For PbTe (rock salt), we seek the biaxial strain in the (001) plane at which the strain normal to the plane equals -0.116 % within 0.020 %, using PBEsol calculations in Quantum ESPRESSO. For reference, the available settings are -3, -1.5, +1.5 and +3 %, and no others.

We begin at -3 %, which gives 0.204 %. So far the result is too high, and a crystal that is stretched in a plane usually gets thinner across it. The search therefore continues with -1.5 %, and the value becomes 0.105 %. A straight line through the last two runs reaches the target at about +1.8 %. The nearest available setting is +1.5 %, which gives -0.114 %. After three runs, the answer is +1.5 %, where the value is -0.114 %, in agreement with the target of -0.116 %.